# Searching crystals of space group I-4m2 for a chosen minimum direct gap

This example shows how to search 13 crystals of space group I-4m2 for a minimum direct gap of 0.53 eV, to within 0.09 eV, by calculating the minimum direct gap of one candidate at a time with rev-vdW-DF2 in CP2K. The table below lists the volume per atom of each candidate, taken from earlier calculations.

```
candidate  volume per atom (Å³)
Mg2CdS3                    24.3
TiGeO4                     11.4
Sc2GeTe4                   29.2
ZrHfS4                     22.9
ZrHfO4                     14.2
SiGe2                      22.7
Ga2InP3                    22.6
AlB2PN2                     9.5
ZnCd2Te3                   34.0
Al3AsP2                    21.6
Zn2CdS3                    21.9
In2BP3                     20.8
ZnPb2Te3                   41.1
```

For crystals of space group I-4m2, earlier results suggest that the minimum direct gap is mostly smaller where the volume per atom is larger. This is our guide in choosing the next candidate. The search starts with Al3AsP2, for which we obtain 1.91 eV. The result is above the target, so the next candidate should have a larger volume per atom. We choose ZnCd2Te3, with 34.0 Å³, and get 0.60 eV. This is close enough, so this crystal is our answer after two runs.